I searched for the pressure at which the mean nearest-neighbour distance of ZrMo2 (cubic Laves) is 2.789 Å, give or take 0.002 Å, using PET-OMAD-S in UPET. Runs are possible at 0, 2.5, 5 and 10 GPa and at no setting in between.

I started at 2.5 GPa, which gave 2.802 Å. With the current value too high, and given that pressure usually brings the atoms closer together, the sensible next step was 10 GPa. It produced 2.767 Å. Drawing a straight line through the last two results puts the target near 5.3 GPa, so I went to the closest setting, 5 GPa, and got 2.790 Å. Since that falls inside the tolerance, no further runs were needed. In total it took three runs.

I have put every run mentioned above into the table below, listed in the order they were carried out.

| pressure (GPa) | mean nearest-neighbour distance (Å) |
|---|---|
| 2.5 | 2.802 |
| 10 | 2.767 |
| 5 | 2.790 |